Searching crystals that contain gallium for a wanted minimum direct gap

Our question: which of 11 crystals that contain gallium has a minimum direct gap of 2.523 eV, within 0.100 eV? We calculate the minimum direct gap for one candidate at a time, with LDA in GPAW. The crystal structures were relaxed beforehand, with PBEsol.

Below is the known mean atomic mass of each candidate.

```json
[
  {"candidate": "AlGa2As3", "structure": "Cm", "mean atomic mass (u)": 65},
  {"candidate": "ScGaBi2O6", "structure": "R3", "mean atomic mass (u)": 63},
  {"candidate": "Ga4GeO8", "structure": "C2/m", "mean atomic mass (u)": 37},
  {"candidate": "BaGaSnH", "structure": "P3m1", "mean atomic mass (u)": 82},
  {"candidate": "GaIn2N3", "structure": "Cm", "mean atomic mass (u)": 57},
  {"candidate": "GaAgTe2", "structure": "I-42d", "mean atomic mass (u)": 108},
  {"candidate": "Al4Ga3As5P2", "structure": "Cm", "mean atomic mass (u)": 54},
  {"candidate": "BaGa2O4", "structure": "Cc", "mean atomic mass (u)": 49},
  {"candidate": "YAl2GaN4", "structure": "P-42m", "mean atomic mass (u)": 34},
  {"candidate": "ScGaIn2As4", "structure": "P3m1", "mean atomic mass (u)": 81},
  {"candidate": "YGa2InO6", "structure": "P-3m1", "mean atomic mass (u)": 44}
]
```

For crystals that contain gallium, past results show a trend. When the mean atomic mass is higher, the minimum direct gap is mostly smaller. We let this guide the search.

Our first calculation is for ScGaIn2As4. It gives 0.145 eV. To bring the value up, the next candidate has a lower mean atomic mass: Ga4GeO8 (37 u). The result is 2.248 eV. Since the value is too low, a crystal with a lower mean atomic mass is chosen next. This is YAl2GaN4, with 34 u, and it gives 2.587 eV. So this is the crystal that matches the target of 2.523 eV. The search ends.